Using VASP and PBE, a series of runs was performed on Ba2ZrTiO6 (P4/mmm) to locate the biaxial strain in the (110) plane at which its mean nearest-neighbour distance equals 2.210 Å within 0.002 Å. Only the following settings can be computed: -2, -1, 0, +1 and +2 %.

A first calculation at -2 % gives a value of 2.179 Å. So far the value is too low. It is known that stretching a crystal usually moves its atoms apart. The search therefore continues with -1 %, and the result is 2.189 Å. From a linear estimate based on the last two runs, about +1.1 % is expected to give the target. The calculation is therefore run at +1 % and returns 2.210 Å. As this lies within the tolerance around the target value, 2.210 Å, the search stops here after three runs.